We look for the pressure that brings the lattice parameter a of Se (R-3m) to 3.206 Å, allowing a tolerance of 0.010 Å. The calculations use r2SCAN+D3(BJ) in VASP. Calculations are available only at 0, 2, 4 and 8 GPa, so the answer has to be one of these settings.

At 4 GPa, the starting point, the result is 3.303 Å. With the value too high, the relevant fact is that pressure usually shortens the lattice parameters. Accordingly the next run uses 8 GPa, giving 3.205 Å. We have thus reached 3.206 Å within the tolerance, and the search finishes here. If we interpolate between the runs, we find that precisely 3.206 Å corresponds to about 7.96 GPa.